The target is a volume per atom of 12.73 Å³ for RbKMg2F6 (P4/mmm), within 0.02 Å³, and the setting to be found is the biaxial strain in the (001) plane. All runs use PBEsol in VASP 6.6.1. Calculations can be run only at the following settings: -2.4, -1.6, -0.8 and 0 %.

The search begins at 0 %. The result is 12.99 Å³. So far the result is too high. It is known that stretching a crystal usually gives it more volume, and this points to -0.8 % as the next setting. That run gives 12.85 Å³. From the last two runs, a linear estimate places the target near -1.49 %. The run at -1.6 %, the nearest available setting, gives 12.72 Å³. With this result inside the tolerance, the search for 12.73 Å³ is complete after three runs.